Our goal: tune the biaxial strain in the (10-10) plane until the minimum direct gap of AlH3 (R-3c) comes to 2.07 eV, to within 0.03 eV. Each run is a PBEsol calculation done in ABINIT 10.8.3. Keep in mind that runs are possible only at -1, 0, +1 and +2 %, and at no other setting.

We begin at 0 %, which gives 2.47 eV. That is too high, and from one run we can't tell which way to go. So we try -1 % as well, which gives 2.62 eV. A straight line through the last two runs reaches the target at about +2.7 %. The nearest setting we can use is +2 %, and it gives 2.08 eV. This is close enough to 2.07 eV, and we can stop after three runs.